This page records a search for the share of Al replaced by Ga that gives Al3InSb4 (P-43m) a formation energy of −0.229 eV/atom, within 0.002 eV/atom. All runs were made with r2SCAN in VASP 6.6.1. No settings other than 0, 33.3, 66.7 and 100 % are accessible for the runs.

The search is started at 100 %, where −0.217 eV/atom results. Too high a value was returned by the first run, made at an extreme setting. This left settings on a single side, of which 66.7 % was taken next. It gave −0.225 eV/atom.

The last step went the right way but not far enough, so 33.3 % is tried next. It gives −0.235 eV/atom. The search ends without a setting inside the tolerance. Of the two neighbouring settings 33.3 % and 66.7 %, whose results enclose the target of −0.229 eV/atom, the closer one is 66.7 %, at −0.225 eV/atom. Linear interpolation between them places −0.229 eV/atom at about 53 %.